Runs with PBEsol in Quantum ESPRESSO determine at which pressure the band gap of Mg2Zn5O7 (R3m) comes to 1.002 eV, within 0.007 eV. Calculations can be run at 0, 4, 8, 12 and 16 GPa only.

A first run at 0 GPa yields 0.965 eV. Because the first run, at the end of the range, already came out too low, the search moves to the remaining side and continues with 8 GPa: 1.039 eV.

A straight line through the last two runs reaches the target at about 4.0 GPa. The nearest available setting, 4 GPa, gives 1.005 eV. The result is within the tolerance, and the search stops.